We want to know at which biaxial strain in the (010) plane the mean nearest-neighbour distance of LaYRu6Si4 (Pmmm) reaches 2.5036 Å, within 0.0030 Å. We answer this with PBEsol calculations in Quantum ESPRESSO. Runs are available at -3, -2, -1 and 0 % and at no other settings.

Starting at 0 %, we get a result of 2.5420 Å.

The value obtained so far is too high. Since stretching a crystal usually moves its atoms apart, the next run uses −1 %, which gives 2.5238 Å.

At −2 %, the available setting closest to the linear estimate of −2.1 % from the last two runs, the result is 2.5037 Å.

The result is close enough to the target of 2.5036 Å, and no further runs are needed.